Target: a lattice parameter a of 5.223 Å for ScS (rock salt), with a tolerance of 0.002 Å. We vary the share of S replaced by Se and calculate each case with SevenNet-0 in SevenNet. Any run has to use one of 0, 3.7, 6.25 and 12.5 %. Settings in between are not available.

Run one, at 6.25 %: 5.241 Å.

Too high, and with a single point the direction is unclear. A second run at 12.5 % gives 5.256 Å.

That step went the wrong way, so we try 3.7 %, on the other side. It gives 5.234 Å.

Good direction, not there yet. Going further to 0 % gives 5.223 Å.

That lands within the tolerance around the target 5.223 Å, and we stop.